## Solving for the biaxial strain in the (001) plane at which IrRe3 (I4/mmm) reaches a target in-plane stress

At which biaxial strain in the (001) plane does the in-plane stress of IrRe3 (I4/mmm) come to 6.1 GPa, within 1.0 GPa? We answer this with MACE-MPA-0 calculations in MACE 0.3.16. Only the following settings can be computed: -2, -1, +1 and +2 %.

A run at +2 % comes first. It returns 11.0 GPa. The value so far is too high. We know that more stretching needs more tensile stress. The next setting is therefore -1 %. It gives -6.3 GPa. A straight line through the last two runs reaches the target at about +1.2 %. The nearest available setting is +1 %. It gives 5.7 GPa. This is close enough. The search is complete after three runs.